Searching among crystals of space group R3 that contain tin for a target shear modulus

This section identifies a crystal among 13 crystals of space group R3 that contain tin whose shear modulus equals 26 GPa within 2 GPa. Each candidate is calculated in turn with MACE-MPA-0 in MACE 0.3.16.

The table below gives the formation energy of every candidate from earlier calculations.

| candidate | formation energy (eV/atom) |
|---|---|
| GaCuSn2O6 | -1.5183 |
| CaMgSn2O6 | -2.3187 |
| SrSc2SnO6 | -2.9714 |
| Ni4Si3Sn | -0.2727 |
| AlCuSn2O6 | -1.7801 |
| MgTiZnSnO6 | -2.3695 |
| ZnCdGeSnO6 | -1.6138 |
| Zn2Cd2GeSn3O12 | -1.6138 |
| ZnSn2PbO6 | -1.5496 |
| SrCdSn2O6 | -1.9812 |
| LiSn2BiO6 | -1.7024 |
| Cu2GeSnO6 | -1.2366 |
| InCuSn2O6 | -1.4970 |

The choice of candidates follows a trend seen in earlier results for crystals of space group R3 that contain tin. In these, a higher formation energy usually comes with a lower shear modulus.

1. The first candidate is CaMgSn2O6, whose shear modulus comes out at 63 GPa.
2. This is too high, so we turn to a crystal with a higher formation energy: Ni4Si3Sn, with a formation energy of -0.2727 eV/atom, gives 25 GPa.

This crystal is therefore the one we look for, and the search ends.